For Ge4Se3S (P2_1), the band gap is to be brought to 1.526 eV within 0.020 eV by choosing the strain along [010] under uniaxial stress. Runs use GLLB-SC in GPAW 26.7.0. Geometries come from an earlier relaxation with rev-vdW-DF2. No setting other than -2.4, -1.2, 0, +1.2 and +2.4 % can be run.

A first run is made at 0 %. It gives 1.425 eV. That is too low, and one run does not show which way to go. A second run at −1.2 % gives 1.320 eV.

The last two runs, joined by a straight line, point to about +1.2 %. The run is made at +1.2 %, the nearest setting, and gives 1.530 eV. This is close enough, and the search ends.